# Finding the strain along [100] under uniaxial stress that gives Si2SnO6 (C2) a target volume per atom

We want the volume per atom of Si2SnO6 (C2) to come to 14.83 Å³, give or take 0.03 Å³, and we look for the strain along [100] under uniaxial stress that does this. Each run is a rigid-ion Morse calculation in LAMMPS. The available settings are -3, -1.5, 0, +1.5 and +3 %, and no others can be used for a run.

Our first calculation is at -3 %. It gives 14.55 Å³. The current value is too low, and since stretching a crystal usually gives it more volume, we choose -1.5 % for the next run. It yields 14.68 Å³. Drawing a straight line through the last two points, we expect the target at about +0.2 %. At 0 %, the nearest setting we can use, the result is 14.83 Å³. That is within the tolerance, and the search ends here.